Biaxial strain in the (11-20) plane and the minimum direct gap of AlInO3 (R3c)

The target was a minimum direct gap of 3.89 eV, within 0.02 eV, for AlInO3 (R3c), to be reached by choosing the biaxial strain in the (11-20) plane. The calculations were done with HSE06 in VASP. Relaxed structures were taken from prior PBEsol calculations. Runs were possible only at 0, +1.5, +3 and +4.5 %.

The search began at +4.5 %, which gave 3.76 eV. The value from the first run, made at the edge of the available settings, was too low. This left settings on one side only. +1.5 % came next and gave 4.02 eV. A linear estimate from the last two runs put the target at about +3.0 %, so the next run was at +3 %, the closest setting available. It gave 3.90 eV. Since this lay within the tolerance, the search was complete.